**Searching among crystals that contain strontium for a given volume per atom**

Among 9 crystals that contain strontium, we seek one with a volume per atom of 35.88 Å³ (within 0.80 Å³). Candidates are calculated singly, with PBE in Quantum ESPRESSO 7.5, until one meets this.

As a guide, the table below shows the mean atomic mass of each candidate, known beforehand.

\begin{tabular}{lrr}
\hline
candidate & structure & mean atomic mass (u) \\
\hline
Sr2SnPbO6 & C2/m & 59.71 \\
Sr2VBiO6 & I4/m & 53.12 \\
SrCo2SeC & I4mm & 59.29 \\
Sr2ZrPbO6 & P4/mbm & 56.97 \\
SrFe2Bi2 & I4/mmm & 123.45 \\
Sr6SnPbO2 & Fm-3m & 88.36 \\
CsSrBrCl2 & P4/mmm & 74.27 \\
SrPdF4 & I4/mcm & 45.01 \\
SrCd2Si2 & P-3m1 & 73.72 \\
\hline
\end{tabular}

Within crystals that contain strontium, earlier calculations suggest that a higher mean atomic mass usually comes with a larger volume per atom. That tendency guides which candidate is tried next. We start with CsSrBrCl2. Its volume per atom is 39.49 Å³. As the result lies above the target, the next choice is Sr2SnPbO6, with a lower mean atomic mass of 59.71 u. It gives 14.57 Å³. Assuming a straight line through the last two results gives an estimated mean atomic mass of 72.16 u. Of the candidates still open, SrCd2Si2, with 73.72 u, is closest. It gives 25.67 Å³. At this point the search stops. To fit, a crystal would need a mean atomic mass somewhere between 73.72 u and 74.27 u, as the rule behind the search and the values obtained so far suggest. None of the untried candidates has a mean atomic mass in that interval. The nearest value was 39.49 Å³, for CsSrBrCl2.